Which of 16 crystals that contain gallium has a minimum direct gap of 1.40 eV, to within 0.09 eV? We calculate the minimum direct gap with GLLB-SC in GPAW 26.7.0, one candidate at a time. Structural relaxation was carried out earlier with r2SCAN and not repeated for these calculations. We already have the mean atomic mass for all candidates. These values are listed here.

```
candidate         mean atomic mass (u)
GaTlSe2 (I4/mcm)                 108.0
GaInCdSe4 (I-4)                   87.5
Al3Ga2InN6 (Cm)                   34.9
NaGaTe2 (I-42d)                   87.0
Sc3GaN4 (Cmmm)                    32.6
AlGaIn6S8 (Amm2)                  65.1
AlGaInN3 (P2_1)                   42.3
Ga7BN8 (Pm)                       38.2
Al2GaP3 (I-4m2)                   36.1
GaPO4 (I-4)                       27.4
Ga5InN6 (Cm)                      45.6
Al2GaInN4 (Cm)                    36.8
Ga3Os (P4_2/mnm)                  99.8
AlGa3P4 (P-43m)                   45.0
Al2GaBAs4 (Cm)                    54.3
GaTlS2 (I4/mcm)                   84.6
```

Among crystals that contain gallium, a higher mean atomic mass has mostly gone together with a smaller minimum direct gap in earlier results, and we use this to choose. For the first candidate, AlGaInN3, the calculation gives 2.99 eV. Too high. The next candidate, AlGaIn6S8, has a higher mean atomic mass (65.1 u) and gives 1.77 eV. To bring the value down, we pick NaGaTe2, whose mean atomic mass of 87.0 u is higher. This yields 2.79 eV. The result for NaGaTe2 moved away from the target, against the rule of thumb, so the mean atomic mass is evidently not all that counts. We continue the search. To bring the value down, we pick GaTlSe2, whose mean atomic mass of 108.0 u is higher. This yields 1.42 eV. So this crystal is the answer, matching 1.40 eV closely enough.